For AlGa2InO6 (R3), the strain along [1-100] under uniaxial stress is changed until the mean nearest-neighbour distance is 1.941 Å, within 0.001 Å. All runs are done with SevenNet-0 in SevenNet. Only the values -2.25, -1.5, -0.75 and 0 % can be sampled in the calculations.

The first run, at 0 %, gives 1.953 Å.

The value is too high at this point. We moved to −1.5 %, since stretching a crystal usually moves its atoms apart. The new value is 1.945 Å.

The last two runs, joined by a straight line, point to about −2.25 %. At −2.25 %, the nearest available setting, the result is 1.941 Å.

This result lies close enough to the target of 1.941 Å. The search stops after three runs.

The runs are collected in the table that follows, in the order they were carried out.

```
strain (%)  mean nearest-neighbour distance (Å)
0                                         1.953
−1.5                                      1.945
−2.25                                     1.941
```